## Which of the crystals that contain zinc has the minimum direct gap we are after?

We are looking for a crystal with a minimum direct gap of 1.3 eV, within 0.1 eV, among 12 crystals that contain zinc. The minimum direct gap of each candidate is calculated with PBE in FLEUR, one by one.

What we already know is the mean atomic mass of each crystal:

```
candidate,mean atomic mass (u)
ZnPb2Se2S (I-4m2),111.63
Zn4CdS5 (I-4m2),53.42
CaZnCdS3 (P3m1),52.34
MgZnO2 (R3m),30.42
Sr2ZnMoO6 (Fm-3m),43.26
MgZn5O6 (P-3m1),37.27
Mg3ZnO4 (P-43m),25.29
Mg5ZnO6 (C2/m),23.57
Mg7ZnO8 (P2/m),22.72
Mg2ZnS3 (Immm),35.03
ZnSnP2 (P-4m2),61.51
MgZn3O4 (Cm),35.56
```

Among crystals that contain zinc, a higher mean atomic mass has mostly gone together with a smaller minimum direct gap in earlier results. That helps decide which candidate to try. MgZn5O6 goes first, and its minimum direct gap comes out at 1.1 eV. The result is below the target, so we turn to a crystal with a lower mean atomic mass, namely MgZnO2 (30.42 u), which gives 1.6 eV. A linear estimate from the last two results points to a mean atomic mass near 34.53 u. Of those still untested, Mg2ZnS3 is closest at 35.03 u, and it comes out at 1.6 eV. The value lies above the target. A crystal with a higher mean atomic mass should help, so MgZn3O4 (35.56 u) is next, giving 1.3 eV. That does it. MgZn3O4 comes out at 1.3 eV, meeting the target of 1.3 eV after four runs.